Using HSE03 in VASP 6.6.1, we calculate the minimum direct gap of 12 crystals that contain lead one by one until a value of 3.44 eV, within 0.10 eV, is found. All structures used here were relaxed beforehand with PBE.

The mean atomic mass, known beforehand for all candidates, is given in the table below.

```json
[
  {"candidate": "Ti2GePbO6 (I4mm)", "mean atomic mass (u)": 47},
  {"candidate": "Cd4Pb2TeS5 (P3m1)", "mean atomic mass (u)": 96},
  {"candidate": "TiPbSO2 (Amm2)", "mean atomic mass (u)": 64},
  {"candidate": "Pb2SeS (R-3m)", "mean atomic mass (u)": 131},
  {"candidate": "GePb3S4 (P4/mmm)", "mean atomic mass (u)": 103},
  {"candidate": "HfFe2PbO6 (R3)", "mean atomic mass (u)": 59},
  {"candidate": "MoGePbO6 (P312)", "mean atomic mass (u)": 52},
  {"candidate": "SnPbO3 (Amm2)", "mean atomic mass (u)": 75},
  {"candidate": "Ba2TiPbO6 (Fm-3m)", "mean atomic mass (u)": 63},
  {"candidate": "Pb5TeS4 (R-3m)", "mean atomic mass (u)": 129},
  {"candidate": "CdPbSe2 (P3m1)", "mean atomic mass (u)": 119},
  {"candidate": "ZrTiPb2O6 (Pmm2)", "mean atomic mass (u)": 65}
]
```

For crystals that contain lead, earlier results indicate that the minimum direct gap is mostly smaller where the mean atomic mass is higher. This trend guides the search.

As the first candidate, SnPbO3 has a minimum direct gap of 3.17 eV.

To raise the result, we select ZrTiPb2O6, with a lower mean atomic mass of 65 u. Its value is 3.46 eV.

With a result matching 3.44 eV, this crystal is the one sought, identified after two runs.